Using r2SCAN in VASP, we searched for the pressure giving a mean nearest-neighbour distance of 2.654 Å for ZrTiSi2 (Pmmm), to within 0.003 Å. The search was limited to the settings for which runs were possible, namely 0, 4, 8, 12 and 16 GPa.

The search began at 0 GPa, with a result of 2.711 Å.

The result so far was too high. It is known that pressure usually brings the atoms closer together, so 8 GPa was chosen next and gave 2.684 Å.

A straight line through the last two runs reached the target at about 16.9 GPa. The nearest available setting was 16 GPa, which gave 2.655 Å.

This met the target of 2.654 Å within the tolerance after three runs in total.